**Selecting one of the crystals of space group P3m1 by its band gap**

We want a crystal among 12 crystals of space group P3m1 whose band gap is 1.21 eV to within 0.10 eV. Each candidate is calculated separately with WC in GPAW. The crystal structures had been relaxed with PBE before these calculations. The following table gives the mean atomic mass, already known, for each candidate.

| candidate | mean atomic mass (u) |
|---|---|
| Al3Ga3SbAs5 | 65.5 |
| Al5GaN6 | 24.1 |
| CsRbGeF6 | 45.0 |
| ZnCd2SeS2 | 72.2 |
| LaScO3 | 46.4 |
| Ga2PN | 46.1 |
| Ga3SbAsP | 72.8 |
| Ga2InSbP2 | 73.0 |
| Zn2SeS | 60.4 |
| La2LuYO6 | 63.8 |
| ZnPbSeS | 95.9 |
| RbAgGeF6 | 42.2 |

Earlier calculations on crystals of space group P3m1 show mean atomic masses and band gaps mostly moving in opposite directions: a higher mean atomic mass tends to come with a smaller band gap. The search relies on this.

The first candidate is Ga2InSbP2, with a band gap of 0.00 eV. The last result is below the target, so Zn2SeS follows, whose mean atomic mass of 60.4 u is lower. It yields 1.24 eV. This crystal is the one that was looked for, so the search ends after two runs.